Looking among crystals that contain zinc for a given formation energy

The question is which of 12 crystals that contain zinc has a formation energy of −1.652 eV/atom, within 0.070 eV/atom. We calculate the formation energy one candidate at a time, with PBE in GPAW. Earlier calculations give the mean nearest-neighbour distance of each candidate, as listed below.

```
candidate,structure,mean nearest-neighbour distance (Å)
TiZnNiCu,P4mm,2.5387
ZnCd3Te2SeS,Cm,2.5668
LuZnTlC2,P-4m2,2.3646
MgZnSnO4,Pmc2_1,1.9825
Zn3TeO2,Imm2,2.1233
Ba2ZnSeO6,Fm-3m,2.0985
ZnCr2Se4,spinel,2.4997
Mg3ZnO4,Cmmm,2.1237
Zn2HgTe2S,P3m1,2.5602
ZnCu,CsCl type,2.5693
ZnCuS2,Pmc2_1,2.2947
Zn8Te5Se2S,Pm,2.5203
```

In earlier results for crystals that contain zinc, the mean nearest-neighbour distance and the formation energy mostly rise together: a larger mean nearest-neighbour distance tends to come with a higher formation energy. This informs which candidate we take. The first candidate is Zn8Te5Se2S, and its formation energy comes out as −0.538 eV/atom. The result exceeds the target. Next comes ZnCuS2, with a smaller mean nearest-neighbour distance of 2.2947 Å, and it gives −0.446 eV/atom. ZnCuS2 did not behave as the rule of thumb predicts, since its result moved away from the target. So the mean nearest-neighbour distance is not everything, and we continue. Since the value is too high, we pick a candidate with a smaller mean nearest-neighbour distance. That is MgZnSnO4, at 1.9825 Å, which yields −1.842 eV/atom. That is too low, so we turn to a crystal with a larger mean nearest-neighbour distance: Ba2ZnSeO6, whose mean nearest-neighbour distance is 2.0985 Å. It gives −1.673 eV/atom. The search is complete after four runs, since this crystal meets the requirement.